At which share of As replaced by P does the lattice parameter a of Hg2GeSnAs4 (I-4) equal 5.8755 Å, within 0.0100 Å? r2SCAN calculations in VASP 6.6.1 are used to answer this. Runs are available at 0, 25, 50, 75 and 100 % and at no intermediate or further settings.

Starting at 25 %, the calculated value is 5.9985 Å.

This is too high. Since one run does not show which direction to go, a second run is made at 0 %. It gives 6.0616 Å.

A straight line through the last two runs reaches the target at about 74 %. The nearest available setting is 75 %, which gives 5.8786 Å.

The result is within the tolerance, which ends the search. In total, three runs were needed.